At which pressure does the volume per atom of ZrHfGe2O8 (I-4) reach 10.199 Å³, to within 0.020 Å³? Calculations with PET-OMat-S in UPET 0.3.1 are used to find out. The choice of settings is limited to 0, 2.5, 5 and 10 GPa, and no further values can be calculated.

The search starts at 5 GPa. The result there is 10.409 Å³.

The current value is too high. It is known that pressure lowers the volume per atom, so the appropriate next step is 10 GPa, for which the value is 10.195 Å³.

This is within the tolerance of the target, and the search is complete.